### A search among crystals of space group Pm for a chosen band gap

Among 12 crystals of space group Pm, a crystal with a band gap of 3.856 eV, within 0.200 eV, was sought. Candidates were calculated one after another with GLLB-SC in GPAW. The crystal structures had been relaxed with r2SCAN before these calculations were made. Each candidate's mean atomic mass was available in advance and is shown in the table below.

```
candidate    mean atomic mass (u)
Si2GeSnO8                    31.3
Cd3HgSe4                    106.7
SiGe2Sn3N8                   45.8
Ga7BN8                       38.2
ZnCd2HgS4                    77.4
ZrTi3O8                      30.2
Ti3GeO8                      28.7
ZnCd3Se4                     89.8
Ga8Sb2As3P3                  69.9
ZnCd2HgTe4                  125.1
HfTi2SiO8                    35.9
Ta2NbVO10                    47.6
```

In selecting candidates, I relied on the trend found earlier for crystals of space group Pm: those with a higher mean atomic mass mostly showed a smaller band gap.

1. The search began with Cd3HgSe4, which gave 0.779 eV.
2. The result was too low. A candidate with a lower mean atomic mass was therefore chosen, Ta2NbVO10 at 47.6 u, and it gave 2.884 eV.
3. As the result lay below the target, Ti3GeO8 was taken next for its lower mean atomic mass of 28.7 u, and it gave 5.274 eV.
4. A linear estimate from the last two results put the target near a mean atomic mass of 39.9 u. The closest remaining candidate was Ga7BN8 (38.2 u), which gave 3.591 eV.
5. From the last two results, a straight line suggested a mean atomic mass of about 36.7 u. Among those left, HfTi2SiO8 was nearest at 35.9 u, and its result was 3.759 eV.

With this result the crystal being looked for had been found, after five runs.